Density of Hf3GeO8 (P-4m2) as a function of share of Hf replaced by Sn

At which share of Hf replaced by Sn does the density of Hf3GeO8 (P-4m2) reach 3.7 g/cm³, within 0.1 g/cm³? Calculations with PBEsol in VASP answer this. The available settings are 0, 33.3, 66.7 and 100 %, and no others.

First run: 33.3 %. Result: 3.4 g/cm³.

The result is too low. To find which way to go, the next run is at 0 %. It gives 3.7 g/cm³. That is close enough. The search took two runs.